The target was a minimum direct gap of 1.708 eV for Al4AsP3 (Amm2), with a tolerance of 0.008 eV, and the setting to find was the strain along [010] under uniaxial stress. All runs used rSCAN in GPAW 26.7.0. The calculations could only be run at -1.2, 0, +1.2 and +2.4 %.

The first run, at 0 %, gave 1.779 eV.

The value was above the target, but a single run gave no direction, so I tried -1.2 % as well. That gave 1.796 eV.

That moved away from the target, so I went to the other side, to +1.2 %, which gave 1.711 eV.

With that run inside the tolerance, the search was complete after three runs.